**The median optical transition energy across crystals of space group I-42d and the search for a target value**

We search 9 crystals of space group I-42d for a median optical transition energy of 6.91 eV. The tolerance is 0.20 eV. Candidates are calculated one at a time with r2SCAN in VASP. Previous calculations already give one property for each candidate. That property is the minimum direct gap. The table shows it.

| candidate | minimum direct gap (eV) |
|---|---|
| CuBSe2 | 1.7 |
| Zn2SiO4 | 3.5 |
| AlCuS2 | 2.3 |
| ScCuS2 | 1.5 |
| Zn2GeO4 | 2.5 |
| InAgSe2 | 0.4 |
| MgPbP2 | 0.8 |
| AgGaS2 | 1.5 |
| MgGeP2 | 1.7 |

Earlier results on crystals of space group I-42d help here. Where the minimum direct gap is larger, the median optical transition energy is mostly higher. The next candidate is chosen on this basis.

The search begins with CuBSe2, which gives 5.03 eV. We are below the target. We pick a crystal with a larger minimum direct gap. That is Zn2GeO4, with 2.5 eV, and it gives 10.18 eV. Linear estimate from the last two results: minimum direct gap about 2.0 eV. Closest remaining candidate AlCuS2 (2.3 eV) gives 6.86 eV. The target was 6.91 eV. This crystal meets it, so the search stops here.